The task is to find the thickness of a film with (110) faces at which the electron affinity of ScAl2InN4 (Imma) reaches 3.130 eV, within 0.010 eV. Each run is a PBEsol calculation in Quantum ESPRESSO 7.5. Calculations can be performed at 4.3, 6.5, 8.7 and 10.8 Å only.

A first calculation at 6.5 Å gives 3.068 eV. Too low, but a single run cannot show which way to move. The second run, at 10.8 Å, yields 2.890 eV. Wrong direction, so the next run is placed at 4.3 Å, on the other side, with the result 3.136 eV. The result matches the target 3.130 eV within the tolerance, so no further runs are needed.